The search covers 13 crystals of space group Fm-3m. Target: an elastic constant C11 of 79 GPa, within 10 GPa. Each candidate is calculated in turn, with MACE-MPA-0 in MACE. Earlier calculations supply the mean nearest-neighbour distance for each candidate. The table below gives them.

| candidate | mean nearest-neighbour distance (Å) |
|---|---|
| Ba2ZrTiO6 | 2.205 |
| Rb2PtBr6 | 2.806 |
| Ba2HfTiO6 | 2.201 |
| K2ZrRuO6 | 2.148 |
| La2MnGa6 | 2.695 |
| MnFeNi6 | 2.517 |
| Mg7Hf | 3.176 |
| Mg7Ti | 3.142 |
| Mg7Zr | 3.185 |
| Ba2ScNbSe6 | 2.801 |
| SrCaSn2O6 | 2.214 |
| KScTi2O6 | 2.091 |
| Cs2TeI6 | 3.275 |

Earlier results for crystals of space group Fm-3m show a trend. Those with a larger mean nearest-neighbour distance mostly have a lower elastic constant C11. This guides the choice.

1. Mg7Ti is calculated first. It gives 51 GPa.
2. This undershoots. The search turns to Rb2PtBr6, whose mean nearest-neighbour distance is smaller at 2.806 Å. The result is 24 GPa.
3. Rb2PtBr6 breaks the rule of thumb. Its result lies further from the target. So the mean nearest-neighbour distance is not all that counts. Since the result falls short of the target, the search turns to MnFeNi6, whose mean nearest-neighbour distance is smaller, at 2.517 Å. Its result is 307 GPa.
4. By a linear estimate, the target lies near a mean nearest-neighbour distance of 2.750 Å. The next candidate is Ba2ScNbSe6 (2.801 Å), the closest left. It gives 80 GPa.

This crystal fits the requirement. No further candidates are needed.